To find where the lattice parameter a of Hf2SeS3 (P3m1) comes to 3.5136 Å, within 0.0060 Å, we vary the pressure and calculate each setting with PBE+D3(BJ) in VASP. Each candidate setting must come from this list: 0, 2, 4 and 8 GPa.

Starting at 0 GPa, we get 3.6271 Å. So far the result is too high, and physics points the way: pressure usually shortens the lattice parameters. The search therefore tries 4 GPa and obtains 3.5648 Å. Fitting a straight line to the last two runs, we expect the target at about 7.3 GPa. The run at 8 GPa, the nearest setting, returns 3.5122 Å. The value falls inside the tolerance around the target, which ends the search after three runs.